The task: among 12 crystals of three elements, find one whose density is 6.7 g/cm³, within 0.1 g/cm³. We run r2SCAN in GPAW 26.7.0 for one crystal at a time. We do not need to calculate the mean atomic mass. It is known for all candidates:

| candidate | structure | mean atomic mass (u) |
|---|---|---|
| Zr2CN | P3m1 | 52 |
| Ta6SiGe | Pm-3 | 148 |
| MgSb2C2 | P-3m1 | 58 |
| WMo3Si8 | C2/m | 58 |
| Bi2SbTe3 | P-3m1 | 154 |
| Zn3CdO4 | Amm2 | 47 |
| NbGe2Sb | R3m | 90 |
| ScAlO3 | P4/mbm | 24 |
| RbAuTe | P6_3/mmc | 137 |
| Si2Ge3Sn | Cc | 65 |
| Ti3GeC2 | P6_3/mmc | 40 |
| GeSn4C3 | P-4m2 | 73 |

We can lean on earlier results for crystals of three elements. In those, crystals with a higher mean atomic mass mostly had a higher density. The choice follows this trend.

1. We begin with Bi2SbTe3 and get 7.9 g/cm³.
2. This is too high, so we go to a crystal with a lower mean atomic mass. That is RbAuTe, with 137 u. Its result is 6.7 g/cm³.

So the search ends here, after two runs. This is the crystal we wanted.